We set out to find which of 11 crystals that contain sodium has a formation energy of -0.95 eV/atom, within 0.10 eV/atom, calculating the formation energy with PBEsol in VASP 6.6.1 for one candidate at a time.

For each of the candidates, the volume per atom is available from previous calculations, as shown below.

\begin{tabular}{lr}
\hline
candidate & volume per atom (Å³) \\
\hline
NaGaSO (P3m1) & 16.91 \\
KNaMn2Fe2As4 (Cmm2) & 18.27 \\
Na2MgSeS (I2\_12\_12\_1) & 26.05 \\
NaAlSi (half-Heusler) & 20.29 \\
Na2HgO2 (I4/mmm) & 15.43 \\
Na2TaMn3O8 (R-3m) & 11.84 \\
NaTlI2 (P4/mmm) & 33.60 \\
KNa2TaNb2O9 (Pm) & 12.47 \\
NaLaTi2O6 (P4/mmm) & 11.56 \\
NaMgBO3 (C2/c) & 9.97 \\
Na8Tl2Br2ClF7 (Pm) & 17.67 \\
\hline
\end{tabular}

Earlier results for crystals that contain sodium show that those with a larger volume per atom mostly also have a higher formation energy, and this was used to guide the choice of candidates. The first candidate was Na8Tl2Br2ClF7, whose formation energy came out as -2.13 eV/atom. This is too low, so we turned next to a crystal with a larger volume per atom, namely Na2MgSeS, whose volume per atom is 26.05 Å³. It gave -1.08 eV/atom. As that fell short of the target, NaTlI2 followed, a crystal with a larger volume per atom (33.60 Å³), and it gave -1.00 eV/atom. The search therefore stopped with this crystal as the one being looked for.